## Finding the biaxial strain in the (0001) plane at which LaYH6O6 (P-6) reaches a target in-plane stress

Goal: find the biaxial strain in the (0001) plane that gives LaYH6O6 (P-6) an in-plane stress of 2.378 GPa, to within 0.300 GPa. Method: r2SCAN in VASP. Only -2.4, -1.2, +1.2 and +2.4 % can be used as settings.

First run: -1.2 %. Result: -1.408 GPa.
The current result is too low. We know that more stretching needs more tensile stress. So we move to +2.4 %. The result there is 2.465 GPa.
That is close enough to 2.378 GPa. We stop here.
To hit 2.378 GPa exactly, the setting would be about +2.32 %. This is an interpolation between the runs.